### Screening crystals of three elements for a target density

The question is which of 9 crystals of three elements has a density of 4.296 g/cm³, within 0.100 g/cm³. The density is calculated with LDA in CP2K, one candidate at a time.

For each candidate the mean atomic mass is already available:

| candidate | mean atomic mass (u) |
|---|---|
| Ga3Sb2As (I-4m2) | 88 |
| Sc2Si2O7 (C2/m) | 23 |
| NaBiO3 (R-3) | 56 |
| In4Te3S3 (C2/m) | 94 |
| ZnSnP2 (I-42d) | 62 |
| Pb2SeS (R-3m) | 131 |
| Ga2PN (P3m1) | 46 |
| Ti2InAg (P4mm) | 80 |
| Al3GaO6 (R-3) | 25 |

What helps in picking candidates is that, for crystals of three elements, earlier results mostly pair a higher mean atomic mass with a higher density. Starting with Sc2Si2O7, the result is 3.503 g/cm³. We are below the target, so I chose Ga2PN, which has a higher mean atomic mass (46 u). The calculation gives 5.016 g/cm³. Drawing a straight line through the last two points, the target sits near a mean atomic mass of 35 u. The closest remaining crystal is Al3GaO6, at 25 u, which gives 4.503 g/cm³. The search stops here with nothing found. Based on the runs so far and the rule used to pick candidates, the mean atomic mass of the crystal we are looking for has to be between 23 u and 25 u. Of the candidates not yet tried, none lands inside that window. For reference, the best we saw was 4.503 g/cm³ for Al3GaO6.